This search looks for the strain along [001] under uniaxial stress that brings the uniaxial stress of Al4Sb2AsP (Cm) to −3.132 GPa within 0.300 GPa, using VASP with HSE06. Only the following settings are available for runs: -3, -1.5, +1.5 and +3 %.

At +1.5 %, the first calculation comes out at 1.561 GPa.

So far the value is too high, and more stretching needs more tensile stress. That points to −3 % as the next setting, and it gives −3.067 GPa.

This meets the target within the tolerance. The search took two runs in total.